This section asks which biaxial strain in the (001) plane gives Fe2CoNiB4 (Pm) a maximum atomic spin moment of 0.77 μB, within 0.01 μB. Each run is a vdW-DF calculation in SIESTA 5.4.2. The geometries were taken from an earlier relaxation carried out with PBE. The calculations are limited to a fixed set of settings, namely -2, -1, 0, +1 and +2 %.

A first calculation at +1 % yields 0.84 μB. The value is above the target. One run alone cannot tell us the direction, so we try -1 % next and obtain 0.95 μB. A linear estimate from the last two results puts the target near +2.3 %. We therefore run at +2 %, the closest available setting, and obtain 0.76 μB. This meets the tolerance, and the search ends here, having taken three runs in total.